Progress report: searching crystals that contain selenium for a chosen band gap

The question is which of 11 crystals that contain selenium has a band gap of 0.889 eV, within 0.040 eV. We calculate the band gap with r2SCAN+D3(BJ) in VASP, one candidate at a time. The crystal structures were relaxed beforehand with PBE+D3(BJ), a different method from the one used for these values. The mean atomic mass is already known for each candidate and is listed in the table below.

```
candidate    structure  mean atomic mass (u)
Sn3SeS5             R3                  66.2
Sn5Se7S3            Cm                  82.8
Sn2SeS3           P3m1                  68.8
Ga3In3Se4S2         Cm                  77.8
BiAsTeSe2          R3m                 113.9
InSe         rock salt                  96.9
TeSe5               C2                  87.1
Sn3Se5S             R3                  87.0
In4TeSe2S           Cm                  97.1
ZnPbTeSe          Pmm2                 119.8
Bi3SbTe3Se3         Pm                 136.8
```

Among crystals that contain selenium, a higher mean atomic mass has mostly gone together with a smaller band gap in earlier results. That trend helps decide which candidate to try next. The first candidate is ZnPbTeSe, and its band gap comes out as 0.000 eV. This falls short of the target. A candidate with a lower mean atomic mass is needed, and Sn2SeS3, with a mean atomic mass of 68.8 u, gives 0.899 eV. The result lies close enough to 0.889 eV, which makes this crystal the one we wanted. The search ended after two runs.